# Finding the biaxial strain in the (001) plane that gives Na2La2Si3O10 (I4/mmm) a chosen density

For Na2La2Si3O10 (I4/mmm), we search for the biaxial strain in the (001) plane that brings the density to 5.211 g/cm³ within 0.007 g/cm³. Each run is an r2SCAN calculation in the unnamed plane-wave code. The choice is limited to -2.4, -1.6, -0.8 and 0 %. Runs at other settings are not possible.

The search begins at 0 %, with a result of 5.162 g/cm³. The result so far is too low, and stretching a crystal usually lowers its density. On that basis the search continues with -1.6 %, which returns 5.258 g/cm³. Drawing a straight line through the last two results, we expect the target at about -0.82 %. The nearest setting we can use is -0.8 %, and it gives 5.210 g/cm³. Since this is within the tolerance, we stop here.

All runs from this section are summarised below, listed in the order in which they were done.

```
strain (%)  density (g/cm³)
0                     5.162
-1.6                  5.258
-0.8                  5.210
```